Finding the strain along [001] under uniaxial stress at which Ba8As4H2O (I4/mmm) has a given volume per atom

We want the volume per atom of Ba8As4H2O (I4/mmm) to be 29.719 Å³, within 0.010 Å³. The question is which strain along [001] under uniaxial stress gives this. Calculations with PBEsol in the unnamed plane-wave code answer it. Only the following settings can be computed: -0.5, 0, +0.5 and +1 %.

The first setting is -0.5 %. The value there is 29.625 Å³. We have a value that is too low. It is known that stretching a crystal usually gives it more volume. This points to 0 % as the next setting. That run gives 29.716 Å³. The target of 29.719 Å³ is reached within the tolerance. The search ends after two runs.